We want the film height of Bi2Te2Se (single layer) to be 7.19 Å, give or take 0.01 Å. The setting we change is the biaxial strain in its plane. Each run is a PBE calculation in VASP. Only a fixed set of settings can be run: 0, +1, +2 and +3 %.

At 0 %, the first run gives 7.44 Å. The first run sat at one end of the settings, and the value was too high. There is nowhere to go but the other way. So the next run uses +1 %, which gives 7.36 Å. The linear estimate from the last two runs is about +3.1 %. The nearest setting is +3 %. There we get 7.20 Å. That falls within the tolerance. We are done after three runs.